Target: a formation energy of -1.298 eV/atom, within 0.100 eV/atom, among 8 crystals of four elements. Candidates are calculated sequentially with PBEsol in Quantum ESPRESSO.

Each candidate's mean nearest-neighbour distance has already been calculated. The values are summarised in the table below.

```
candidate            mean nearest-neighbour distance (Å)
Al2Ga2Sb3As (P-4m2)                                 2.59
Hf2SiGeO8 (I-4)                                     1.79
HfVAl2Sb2 (F222)                                    2.76
ZnIn2SnO6 (P-6m2)                                   2.04
Li2TiMoO4 (P-6m2)                                   2.04
ZrGe2SnO6 (P4/mmm)                                  2.18
Zr2HfTiSe8 (Amm2)                                   2.55
SrTi2PbO6 (Imm2)                                    2.02
```

In earlier results for crystals of four elements, crystals whose mean nearest-neighbour distance is larger mostly have a formation energy that is higher as well. This trend steers the search. The calculation for Li2TiMoO4, the first candidate, yields a formation energy of -2.285 eV/atom. Too low. The next choice is Zr2HfTiSe8, whose mean nearest-neighbour distance of 2.55 Å is larger, and it yields -1.145 eV/atom. As the value exceeds the target, a crystal with a smaller mean nearest-neighbour distance is chosen next. This is ZrGe2SnO6, at 2.18 Å, and the result is -1.566 eV/atom. The search ends here without a match. On the basis of the results so far and the rule guiding the search, the wanted crystal should have a mean nearest-neighbour distance between 2.18 Å and 2.55 Å, but none of the candidates not yet calculated falls in that range. The closest result was that of Zr2HfTiSe8, at -1.145 eV/atom.